This search varies the pressure for RbCl (rock salt). The target minimum direct gap is 7.248 eV, within 0.010 eV. Each run is a calculation with PBE0 in VASP. Before these calculations, the structures had been relaxed with r2SCAN. Only the settings 0, 0.5, 1 and 1.5 GPa can be computed.

The search starts at 0 GPa. The result is 6.997 eV. The value from the first run is too low. That run used an extreme setting, so only one direction is left. We take 0.5 GPa next. The result is 7.090 eV. From the last two runs, a straight line puts the target at about 1.35 GPa. At 1.5 GPa, the closest setting, the run gives 7.252 eV. At 1.5 GPa, the result is 7.252 eV. The target is met after three runs.